Setting the band gap of GaInO3 (P6_3/mmc) through control of biaxial strain in the (0001) plane

For GaInO3 (P6_3/mmc), the biaxial strain in the (0001) plane is sought at which the band gap comes to 3.24 eV, with a tolerance of 0.02 eV. Each run uses HSE06@PBE as implemented in GPAW. The calculations used structures previously relaxed with PBEsol. The available runs are restricted to the settings -2, -1, 0, +1 and +2 %.

At 0 %, the first run yields 3.13 eV. As the value is too low and its dependence on the setting is not yet known, the next run is placed at +2 %. It gives 2.93 eV. A linear estimate from the last two runs places the target near -1.1 %. The closest setting available, -1 %, yields 3.24 eV. The value is within the tolerance of the target, so the search stops here, after three runs in total.